We want to know at which pressure the volume per atom of Ti3Mo2C2N3 (R3m) comes to 9.48 Å³, allowing 0.02 Å³ either way. PBEsol calculations in VASP will tell us. You can only run the calculation at the following settings: 0, 4, 8, 12 and 16 GPa.

Our first run is at 0 GPa. The result is 9.72 Å³. We move to 4 GPa, since the value so far is too high and pressure lowers the volume per atom. This run gives 9.60 Å³.

From a straight line through the last two points, the target should lie near 8.0 GPa. The closest setting we can use is 8 GPa, and there the result is 9.49 Å³. With 9.49 Å³ at 8 GPa, the target of 9.48 Å³ is met after three runs.